This section traces a search for the pressure at which the band gap of Cs2AgBiBr6 (Fm-3m) equals 1.018 eV, within 0.010 eV, based on PBEsol calculations performed in VASP. It should be kept in mind that the calculations were restricted to 0, 1.5, 3 and 4.5 GPa.

At 4.5 GPa, the initial run returns 0.877 eV. A value that is too low at the very end of the range leaves only one direction open. The search accordingly moves to 3 GPa, where the result is 0.940 eV.

From a linear estimate based on the last two runs, the target should lie near 1.1 GPa. A run at the nearest available setting, 1.5 GPa, gives 1.011 eV. The value falls within the tolerance, and the search stops here, having used three runs.